The task is to find the strain along [1-100] under uniaxial stress that brings the mean nearest-neighbour distance of Al4TeSe2S (P3m1) to 2.4726 Å, within 0.0005 Å, with PBE+D3(BJ) calculations in VASP. No settings other than -1.6, -0.8, 0, +0.8 and +1.6 % were accessible to the calculations.

Starting at -1.6 %, the result is 2.4597 Å.

The result is too low, and because stretching a crystal usually moves its atoms apart, the search moves to -0.8 %, where the value is 2.4655 Å.

A linear estimate from the last two runs puts the target near +0.18 %. The closest setting available is 0 %, which gives 2.4712 Å.

The step moved toward the target without reaching it. Going further, to +0.8 %, gives 2.4725 Å.

This is close enough to the target, and four runs suffice.